Calculations with PBE in Quantum ESPRESSO 7.5 are used to find the share of Hf replaced by Nb at which the density of states near the Fermi level of Hf2Au (I4/mmm) comes to 0.59 states/eV per atom, within 0.02 states/eV per atom. The choice is limited to 0, 5.56, 10 and 25 %, since these are the only settings at which runs can be made.

Starting at 5.56 %, the calculation gives 0.54 states/eV per atom.

This lies below the target. To see which way the value moves, a second run is made at 10 %, which gives 0.59 states/eV per atom.

The result lies within the tolerance, and the search stops here.